## Finding a target minimum direct gap among crystals that contain gallium

Among 11 crystals that contain gallium, we look for one whose minimum direct gap equals 5.464 eV, within 0.200 eV, calculating one candidate after another with PBE0 in VASP. A relaxation with PBEsol precedes these calculations and supplies the crystal structures. The mean atomic mass of each candidate is already known and appears in the table below.

```
candidate,mean atomic mass (u)
GaInCu2Te4 (I-4),102.8
Ga6Sb3AsP2 (Pmm2),76.7
GaAl3N4 (P3m1),25.8
GaIn2Sb3 (I-4m2),110.8
Al2Ga4As5P (P3m1),61.5
YSc4GaN6 (P4mm),35.2
ScZnGaO4 (R3m),34.9
Sc2AlGa3N6 (P3m1),34.2
GaInSb2 (P3m1),107.0
Ga4InP5 (R3m),54.9
Sc2AlGaN4 (Pmmm),30.3
```

Earlier results for crystals that contain gallium show that those with a higher mean atomic mass mostly have a smaller minimum direct gap. This guides the choice of the next candidate.

The first candidate is GaInCu2Te4, with a minimum direct gap of 1.769 eV. Too low, so we turn to GaAl3N4, whose mean atomic mass of 25.8 u is lower. It gives 5.431 eV. That identifies the crystal in question, which ends the search after two runs.